Tuning the minimum direct gap of SiO2 (Fd-3m) by changing the strain along [111] under uniaxial stress

The task: find the strain along [111] under uniaxial stress at which SiO2 (Fd-3m) has a minimum direct gap of 5.39 eV, give or take 0.02 eV. Calculations with PBEsol, run in VASP 6.6.1, will answer it. Before you choose, check which settings are available. The calculations exist only for 0, +1.5, +3 and +4.5 %.

Our first try is at 0 %, and it gives 5.48 eV.

Because we started at an extreme setting and the result was too high, there is only one direction left to go. Next comes +1.5 %, which gives 5.38 eV. That is within the tolerance of the target, so the search is finished.